# Searching crystals of three elements for a wanted electronic permittivity

This search goes through 12 crystals of three elements to find an electronic permittivity of 9.2, within 0.3. We calculate the electronic permittivity with LDA in VASP for one crystal at a time. A relaxation with PBEsol precedes these calculations and supplies the structures.

For each candidate, the band gap is already known from earlier calculations:

| candidate | structure | band gap (eV) |
|---|---|---|
| K4Br3Cl | Im-3m | 3.919 |
| Rb4Br3Cl | Im-3m | 3.979 |
| Al2AsP | R3m | 1.258 |
| ScInN2 | P-4m2 | 1.275 |
| Cs4Br3Cl | Im-3m | 4.373 |
| K4Br3Cl | Pm-3m | 4.235 |
| TaSbO5 | Amm2 | 1.171 |
| Al3As2P | P3m1 | 1.275 |
| Cs2PdF6 | Fm-3m | 2.140 |
| Li8TeS3 | Pm-3m | 2.332 |
| Cs4ZnCl6 | Im-3m | 3.644 |
| ScGaN2 | P-4m2 | 1.923 |

The choice follows a trend from earlier results for crystals of three elements: those with a larger band gap mostly have a lower electronic permittivity. The search starts with K4Br3Cl (Pm-3m), whose electronic permittivity comes out as 2.6. This is too low, so the next candidate has a smaller band gap: Al2AsP, with 1.258 eV. It gives 8.9. This crystal is therefore the one the search looks for.